Tuning the mean nearest-neighbour distance of AlAs (zinc blende) by shear strain between [001] and [110]

Which shear strain between [001] and [110] gives AlAs (zinc blende) a mean nearest-neighbour distance of 2.453 Å? The tolerance is 0.001 Å. Runs with PET-MAD-S 1.6 in UPET settle this. Each run must use one of the settings 0, +1.5, +3 and +4.5 %.

Run one is at 0 %. It gives 2.460 Å. The opening run used the extreme setting at one end. Its value lay above the target. The remaining candidates all lie on one side of it. Of these, +1.5 % comes next. It yields 2.453 Å. This is close enough to the target. No further runs are needed.